### Searching crystals that contain oxygen for a given maximum zone-centre phonon frequency without LO shift

The candidates are 11 crystals that contain oxygen. The goal is a maximum zone-centre phonon frequency without LO shift of 795.02 cm⁻¹, within 10.00 cm⁻¹. Each candidate is calculated separately with rigid-ion Morse in LAMMPS. For each candidate, the mean nearest-neighbour distance is already known from earlier calculations. The table shows these values.

```
candidate,mean nearest-neighbour distance (Å)
Sc2TiSiO7 (Cm),1.7540
Ca2Zn3O5 (R3m),2.0117
ZrO2 (P4_2/mnm),2.0910
Sc2CoSnO6 (P-6m2),2.0043
Mg2TiGeO6 (C2/m),1.9456
Mg2GeO4 (P-3m1),1.8223
TiSiO4 (P-3m1),1.6753
ZnO (P4_2/mmc),1.9958
ZrGeO4 (Pmma),1.9273
Mg5CoO6 (P3m1),1.9850
BaAl2SnO6 (R32),1.9800
```

Among crystals that contain oxygen, a larger mean nearest-neighbour distance mostly goes with a lower maximum zone-centre phonon frequency without LO shift. The search uses this to choose the next candidate. The search begins with Sc2CoSnO6, which gives a maximum zone-centre phonon frequency without LO shift of 748.34 cm⁻¹. The target is higher than this result. The next choice is BaAl2SnO6, whose mean nearest-neighbour distance is smaller, at 1.9800 Å. It gives 847.48 cm⁻¹. The result lies above the target. The search moves to a larger mean nearest-neighbour distance. The next candidate is ZnO, with 1.9958 Å. It yields 793.10 cm⁻¹. The target of 795.02 cm⁻¹ is met by this crystal. The search stops after three runs.